Target: an effective hole mass of 0.755 mₑ for WMo3S8 (Pmm2), within 0.009 mₑ. The setting to vary is the biaxial strain in the (010) plane. All runs use PBE+D3(BJ) in VASP. Only -2, -1, 0, +1 and +2 % can be used. Other settings are not available for runs.

A first calculation at 0 % gives 0.714 mₑ. The value is too low. With only one run, the right direction is unclear. The second run, at -1 %, gives 0.752 mₑ. The target is met. The search ends here, after two runs.